# Finding the thickness of a film with (100) faces that gives ZrSO (P4/nmm) a chosen mean nearest-neighbour distance

At which thickness of a film with (100) faces does the mean nearest-neighbour distance of ZrSO (P4/nmm) reach 2.329 Å, within 0.004 Å? We answer this with calculations using PET-OMat-S in UPET. Only a fixed set of settings is available. These are 3.6, 9, 14.4 and 19.9 Å.

The first run is at 3.6 Å. It gives 2.270 Å. The first run sits at one end of the available settings. Its value is too low. Settings on one side remain to be tried. Next comes 9 Å, with a result of 2.304 Å.

The direction was right, but the step was too small. The next run is at 19.9 Å. The result is 2.345 Å. One result at 9 Å and one at 19.9 Å enclose the target. The next setting, 14.4 Å, lies between them. It gives 2.330 Å. This result matches 2.329 Å within the tolerance. So the search is complete.